The aim is a density of 4.89 g/cm³ (tolerance 0.01 g/cm³) for MgCdTe2 (P3m1), to be reached by varying the biaxial strain in the (0001) plane. Calculations use PBEsol in VASP. Calculations are available only at -1.5, -0.75, 0, +0.75 and +1.5 %.

A first calculation at 0 % returns 4.81 g/cm³.

The value obtained so far is too low. It is known that stretching a crystal usually lowers its density, so the search moves to -1.5 % and obtains 4.89 g/cm³.

The search is complete after two runs, since this value matches the target within the tolerance.